At what share of I replaced by Cl does Cs2TeI6 (Fm-3m) reach a band gap of 1.59 eV, within 0.05 eV? Calculations with r2SCAN in VASP can answer that, as follows. Of all the settings one might want, only 0, 33.3, 50, 83.3 and 100 % can actually be computed.

At 33.3 % the result is 1.72 eV. The value is above the target. With only one point the direction is unknown, so I tried 83.3 % next, which gives 2.40 eV. That step went the wrong way. On the other side, at 0 %, the calculation gives 1.59 eV. This result is close enough to 1.59 eV, and the search ends after three runs.